For Ga2InN3 (Cm), I searched for the strain along [010] under uniaxial stress that brings the minimum direct gap to 0.512 eV ± 0.005 eV. All runs used PW91 in SIESTA 5.4.2. The available settings are limited to -3, -2, -1 and 0 %, and I have no runs at any other value.

The first run, at -2 %, gave 0.449 eV. With the value too low and only one run done, I chose -3 % as a probe. It gave 0.410 eV.

The linear estimate from the two latest runs is -0.4 %. Taking the nearest setting, 0 %, I obtained 0.510 eV. At 0 % I obtained 0.510 eV, which meets the target. In total I needed three runs.

Below I list the complete set of runs described so far, ordered as they were made.

```json
[
  {"strain (%)": -2, "minimum direct gap (eV)": 0.449},
  {"strain (%)": -3, "minimum direct gap (eV)": 0.410},
  {"strain (%)": 0, "minimum direct gap (eV)": 0.510}
]
```